The task is to find, among 9 crystals that contain tellurium, a crystal with a minimum direct gap of 3.089 eV, within 0.090 eV. Candidates are calculated one after another with SCAN in VASP. Structural relaxation was carried out beforehand, with PBEsol. The mean atomic mass is already known for each candidate and is listed below.

| candidate | structure | mean atomic mass (u) |
|---|---|---|
| LuTlTe2 | R-3m | 159 |
| PbTe | rock salt | 167 |
| Cs2CdTe2O6 | R-3m | 66 |
| RuTe2 | Pnnm | 119 |
| NaSbTeSe | R3m | 88 |
| Li4TeSeO8 | Amm2 | 26 |
| MgZnAl4Te8 | F-43m | 87 |
| GeSnTeSe | R3m | 99 |
| MgZn2Te3 | P3m1 | 90 |

Since earlier results for crystals that contain tellurium show that a higher mean atomic mass mostly comes with a smaller minimum direct gap, the candidates are chosen with this in mind.

1. Starting with MgZnAl4Te8, the minimum direct gap is found to be 1.119 eV.
2. Since the value lies below the target, Li4TeSeO8 follows, with its lower mean atomic mass of 26 u. It yields 3.033 eV.

The result falls within the tolerance, and the search among the crystals stops here after two runs.